Calculations with r2SCAN in VASP 6.6.1, carried out for one candidate at a time, are used to find which of 10 films that contain zirconium has a work function of 3.547 eV within 0.080 eV.

Values of mean nearest-neighbour distance for the candidates, obtained in earlier calculations, are collected in the table below.

```
candidate      crystal structure    film  mean nearest-neighbour distance (Å)
ZrNi(010)                   Cmcm  14.8 Å                                2.628
Zr5Te4(110)                 I4/m  22.8 Å                                2.936
ZrVC2(11-20)                R-3m   9.3 Å                                2.045
ZrTi2N3(100)                C2/m  19.6 Å                                2.110
ZrHfSi2(110)              P4/mmm  13.3 Å                                2.653
ZrGa2(010)                  Cmmm  12.8 Å                                2.786
ZrHf5N6(100)                C2/m  20.3 Å                                2.214
Zr3C2(0001)                 R-3c  10.7 Å                                2.262
Zr2Rh(101)                I4/mcm   4.2 Å                                2.561
ZrAlNi(10-10)              P-62m  11.8 Å                                2.537
```

In earlier work on films that contain zirconium, crystals with a larger mean nearest-neighbour distance were mostly found to have a larger work function. The search uses this tendency to select candidates.

ZrVC2(11-20) is taken first and gives 3.323 eV. The value lies below the target. The search therefore moves to ZrTi2N3(100), with a larger mean nearest-neighbour distance of 2.110 Å, and obtains 2.354 eV. With ZrTi2N3(100), the result moves away from the target, which shows that the mean nearest-neighbour distance is not all that counts. The search is continued. Since the result is too low, Zr2Rh(101) is chosen next for its larger mean nearest-neighbour distance (2.561 Å). Its calculation yields 3.611 eV. This crystal thus meets the target of 3.547 eV within the tolerance and ends the search after three runs.